Task: find which of 17 crystals that contain silicon has a volume per atom of 6.93 Å³, within 0.60 Å³. The volume per atom is calculated for one candidate at a time with r2SCAN+rVV10 in VASP 6.6.1.

The mean atomic mass is already known for all candidates and is listed as follows.

| candidate | structure | mean atomic mass (u) |
|---|---|---|
| Si3N4 | I-43d | 20.0 |
| SiC | wurtzite | 20.0 |
| NbW2Si6 | C222 | 69.9 |
| HfSi3Ge2C2 | P3m1 | 54.0 |
| Si3Ge4Sn | R3m | 61.7 |
| Si4Ge4Sn3C3 | R3m | 56.8 |
| Si4Sn3C | Pm | 60.1 |
| CoNi7Si4 | P-3m1 | 48.5 |
| SiGe3O8 | Pmm2 | 31.2 |
| NiPdRuSi6 | P3m1 | 48.3 |
| AlSiSe | R-3m | 44.7 |
| SiS2 | Ibam | 30.7 |
| Si5Sn | P2_1/m | 43.2 |
| SiC7 | P-43m | 14.0 |
| CdSiN2 | R3m | 42.1 |
| SiSn | P-3m1 | 73.4 |
| SiGe | R3m | 50.4 |

Among crystals that contain silicon, a higher mean atomic mass has mostly gone with a larger volume per atom in earlier results, and the search uses this to choose the next candidate.

The search begins with NbW2Si6, for which the result is 13.65 Å³. The value exceeds the target. Next is SiGe, which has a lower mean atomic mass (50.4 u). Result: 21.30 Å³. Contrary to the guiding rule, SiGe is further from the target. Other factors besides mean atomic mass are involved, and the search goes on. Since the result is above target, Si3N4 is chosen for its lower mean atomic mass of 20.0 u. It gives 9.52 Å³. Since the result is above target, SiC7 is chosen for its lower mean atomic mass of 14.0 u. It gives 6.84 Å³. The value agrees with 6.93 Å³ within tolerance, which identifies this crystal as the one being searched for.